## HfMoN2 (P-6m2): finding the right biaxial strain in the (11-20) plane for a target density

At which biaxial strain in the (11-20) plane does the density of HfMoN2 (P-6m2) come to 10.99 g/cm³, give or take 0.03 g/cm³? We answer this with PBE runs in VASP 6.6.1. The available settings are limited to -1.2, 0, +1.2 and +2.4 %, and the answer must be sought among these.

Run 1 at -1.2 % gives 11.54 g/cm³. 0 % is the next setting to try, since the current value is too high and stretching a crystal usually lowers its density. It comes out at 11.37 g/cm³. A straight line through the last two runs hits the target at about +2.7 %. The nearest available setting is +2.4 %, which gives 11.00 g/cm³. Close enough to 10.99 g/cm³, so we're done.